# Finding the pressure at which YSc2InO6 (R32) attains a chosen minimum direct gap

The aim here is to find at which pressure the minimum direct gap of YSc2InO6 (R32) comes to 2.266 eV, within 0.005 eV. I answer this with PBEsol calculations in SIESTA 5.4.2. Calculations can be carried out only at the following settings: 0, 4, 8 and 16 GPa.

I started the search at 0 GPa, which gave 2.239 eV. My first run, at an end of the range of settings, fell short of the target. With every remaining setting on one side of it, I continued with 4 GPa and obtained 2.267 eV. This is close enough to 2.266 eV to fall within the tolerance, so no further runs were needed.